# Finding the right share of Se replaced by S for the mean nearest-neighbour distance of ZrSn3Se8 (P-3m1)

For ZrSn3Se8 (P-3m1), we want a mean nearest-neighbour distance of 2.7062 Å (within 0.0070 Å) and ask which share of Se replaced by S gives it. Calculations with PET-MAD-S 1.6+D3(BJ) in UPET were used to find out. Only the settings 0, 12.5, 62.5, 75 and 100 % were possible for the runs.

We started at 100 % and got 2.5728 Å. The value from the first run, at the extreme setting, was too low. With only one direction left to go, we moved on to 62.5 %. This run gave 2.5945 Å. We moved in the right direction, just not far enough. Going on to 0 % gives 2.7044 Å. We stopped here, since this result is within the tolerance. In total the search took three runs.